# A search among crystals of space group Pmma for a chosen maximum atomic spin moment

To find a crystal among 15 crystals of space group Pmma with a maximum atomic spin moment of 4.50 μB, within 0.20 μB, the candidates were calculated one by one with PBE+U, using VASP. The table below lists the volume per atom of the candidates, as obtained in earlier calculations.

\begin{tabular}{lr}
\hline
candidate & volume per atom (Å³) \\
\hline
EuAl3GaRh & 19.2 \\
EuCrC3 & 15.1 \\
RbScCo2F10 & 13.5 \\
Li4EuPt & 20.7 \\
CsScFe2F10 & 14.4 \\
Gd2Ga2Ni3 & 18.1 \\
MnPdO3 & 11.6 \\
V2AgO4 & 14.4 \\
GdAl4Co & 17.3 \\
GdCoSn4 & 24.3 \\
GdMgIn3Pt & 22.8 \\
Eu2Ni3Ge2 & 19.4 \\
SrLuFe2O5 & 12.8 \\
EuMnIn4 & 25.0 \\
KCr2InF10 & 13.7 \\
\hline
\end{tabular}

For crystals of space group Pmma, a larger volume per atom had mostly coincided with a larger maximum atomic spin moment in earlier results, so candidates were selected with this in mind. The search began with EuAl3GaRh, which gave 6.71 μB. The result was too high. A candidate with a smaller volume per atom was therefore chosen, KCr2InF10 at 13.7 Å³, and it gave 2.88 μB. A straight line through the last two results placed the target at a volume per atom of about 16.0 Å³. Of the remaining candidates, EuCrC3 came nearest, with 15.1 Å³, and gave 6.68 μB. Since the result was too high, the next candidate was chosen with a smaller volume per atom. This was CsScFe2F10 (14.4 Å³), which gave 4.42 μB. This was the crystal that had been sought, and the search ended there.